Selection of a crystal by ionisation energy from films with (100) faces

Which of 9 films with (100) faces comes to an ionisation energy of 8.09 eV, within 0.08 eV, was determined through successive HSE03 calculations in VASP, one candidate per run. Before the calculations, the structures were relaxed with PBEsol. The candidates and their band gap, as known from earlier calculations, are set out below.

```
candidate,crystal structure,film,band gap (eV)
Ag2Se(100),P2_12_12_1,9.0 Å,1.763
TiSnO4(100),I-4m2,5.8 Å,3.436
MgZnHgTe3(100),Imm2,11.2 Å,1.796
GaIn2As3(100),I-4m2,6.3 Å,0.643
In3As2N(100),Imm2,4.0 Å,2.123
Ga3As2P(100),Imm2,7.9 Å,1.556
AlGaInBiSb4(100),I-4,12.8 Å,0.862
ZrTiO4(100),I-4m2,3.9 Å,5.021
TiAg4S4(100),I-42m,11.8 Å,1.521
```

Earlier results for films with (100) faces show that those with a larger band gap mostly have a higher ionisation energy, and this trend guided the choice. A calculation for Ag2Se(100), the first candidate, yields 5.83 eV. As the value is below the target, ZrTiO4(100) is chosen next for its larger band gap of 5.021 eV, and it gives 8.08 eV. This crystal is therefore the one that was sought, and the search ended there.